**Searching among crystals of space group Cc for a given formation energy**

Among 15 crystals of space group Cc, the aim was to find one with a formation energy of −2.526 eV/atom, within 0.090 eV/atom. Each candidate was calculated separately with PBE in Quantum ESPRESSO 7.5. Before the search began, the mean atomic mass of each candidate was known. It is given below.

| candidate | mean atomic mass (u) |
|---|---|
| BaSeS | 83 |
| TiWO5 | 45 |
| YMg2PO6 | 26 |
| InCuSeS | 72 |
| InSbTe3 | 124 |
| NbAsO5 | 35 |
| Zn2CdSe3 | 80 |
| MgMnZnN3 | 31 |
| SrLiB3S6 | 29 |
| GaIn2Sb3 | 111 |
| YGaInN3 | 53 |
| TiRuO3 | 39 |
| Sr2Hf2Pb2Bi | 165 |
| ZrHf3N2 | 109 |
| AgHgAsS3 | 80 |

Earlier results showed a trend for crystals of space group Cc: those with a higher mean atomic mass mostly had a higher formation energy. This guided which candidate was tried.

First, NbAsO5 was calculated, giving a formation energy of −1.753 eV/atom.

Since the result was above the target, I moved to a lower mean atomic mass and took YMg2PO6 (26 u). This gave −2.534 eV/atom.

The result was within the tolerance, so this crystal was the one looked for.